Search for a specified minimum direct gap among crystals that contain nitrogen

Among 9 crystals that contain nitrogen, a crystal with a minimum direct gap of 0.964 eV within 0.070 eV is sought. The minimum direct gap is obtained for one candidate after another from LDA calculations in SIESTA. The calculations were performed on structures that had been relaxed beforehand with r2SCAN+D3(BJ). Known values of the mean atomic mass for the candidates are as follows.

| candidate | structure | mean atomic mass (u) |
|---|---|---|
| GaB3N4 | C2/m | 19.8 |
| H2C4SN | P2_1/c | 12.0 |
| AlB3PN3 | Pmm2 | 16.6 |
| ScH4NF4 | I4/mcm | 13.9 |
| AlB3AsN3 | Pmm2 | 22.0 |
| GaB7N8 | Imm2 | 16.1 |
| AlB2N3 | R32 | 15.1 |
| B2AsN | C2 | 27.6 |
| Al2B4PN5 | P3m1 | 16.5 |

For crystals that contain nitrogen, earlier results indicate that the minimum direct gap is mostly smaller where the mean atomic mass is higher. This trend is used to select the next candidate.

For GaB7N8, the first candidate, the calculated minimum direct gap is 1.839 eV. To lower the result, the next crystal has a higher mean atomic mass: GaB3N4, at 19.8 u. Its calculation gives 2.063 eV. The value for GaB3N4 departs from the target in the direction opposite to that expected. Factors other than the mean atomic mass are therefore involved. The search is continued. With the result too high, a candidate with a higher mean atomic mass is selected, namely AlB3AsN3 at 22.0 u. It yields 1.006 eV. The search is therefore complete, with this crystal as the result after three runs.